We want a crystal with a refractive index of 2.40, to within 0.02, from a list of 8 crystals that contain zinc. The calculations, with EV93 in VASP 6.6.1, go one candidate at a time. The crystal structures used here had been relaxed beforehand with a different method, r2SCAN.

The table below gives the band gap for each candidate, taken from earlier calculations.

| candidate | structure | band gap (eV) |
|---|---|---|
| ZnS | wurtzite | 2.930 |
| Zn2AlCuTe4 | I-42m | 1.581 |
| MgZnAlCuTe4 | I-4 | 1.777 |
| Zn2SeS | Cm | 2.419 |
| ZnSe | wurtzite | 2.016 |
| ZnSnO3 | R3c | 1.726 |
| ZnS | R3m | 2.917 |
| La2ZnSiO6 | R-3 | 4.263 |

Among crystals that contain zinc, a larger band gap has mostly gone together with a lower refractive index in earlier results, and the search makes use of this.

We start with ZnS (R3m). Its refractive index is 2.30. The result is below the target. Turning to a crystal with a smaller band gap, we pick Zn2SeS (2.419 eV) and get 2.40. This result is within the tolerance, and so this crystal is the answer to the search.